Target: a bulk modulus of 228.1 GPa, within 10.0 GPa. Candidates: 14 crystals of two elements. Each is calculated in turn with PBE in the unnamed code. Known volume per atom, taken from earlier calculations, per candidate:

```
candidate     structure  volume per atom (Å³)
AlSb        zinc blende                  30.2
FeF2             rutile                  12.5
Ge11Sn             P3m1                  24.9
NbN             WC type                  10.9
SnO2             rutile                  12.6
OsO3          ReO3 type                  13.3
Ga2Te3               Cc                  33.2
Si3Sn5            P-43m                  30.0
Ag3Sb        Cu3Au type                  19.8
GaAs          NiAs type                  19.8
VN            rock salt                   8.7
MoN           NiAs type                  10.1
KCl           rock salt                  32.5
Al2Au      antifluorite                  18.6
```

For crystals of two elements, earlier results indicate that the bulk modulus is mostly lower where the volume per atom is larger. The search uses this to decide which candidate to try.

First candidate: Ag3Sb, with 80.1 GPa. This is too low. The next candidate is MoN, whose volume per atom is smaller, at 10.1 Å³. It gives 338.6 GPa. By a straight line through the two latest results, the target lies near a volume per atom of 14.2 Å³. OsO3 is closest among the rest, at 13.3 Å³, and gives 234.2 GPa. That matches 228.1 GPa. Search done after three runs.